### Finding the pressure at which Ba2ZrTiO6 (P4/mmm) reaches a target volume per atom

The volume per atom of Ba2ZrTiO6 (P4/mmm) is to be brought to 13.500 Å³, within 0.040 Å³. The required pressure is found by runs with PBEsol, done in VASP. Runs are possible only at 0, 3, 6 and 12 GPa.

The search is started at 0 GPa. The result is 13.721 Å³. 3 GPa is chosen next. The reason is that the current value is too high and pressure lowers the volume per atom. The run at 3 GPa gives 13.488 Å³. The tolerance is met, so no further runs are needed.